### Search over share of As replaced by P for a specified lattice parameter c of BeGeAs2 (R3m)

At what share of As replaced by P does BeGeAs2 (R3m) have a lattice parameter c of 6.670 Å, within 0.010 Å? This is determined by calculation, using PET-OMat-S in UPET. Calculations can only be run at the following settings: 0, 25, 50, 75 and 100 %.

Starting at 100 %, the value obtained is 6.368 Å.
The first result, taken at the end of the range, falls short of the target. That leaves settings on one side only, and 50 % is tried next, giving 6.517 Å.
The change was in the right direction but insufficient, so we went on to 0 %, which gives 6.665 Å.
The value falls within tolerance, which concludes the search after three runs.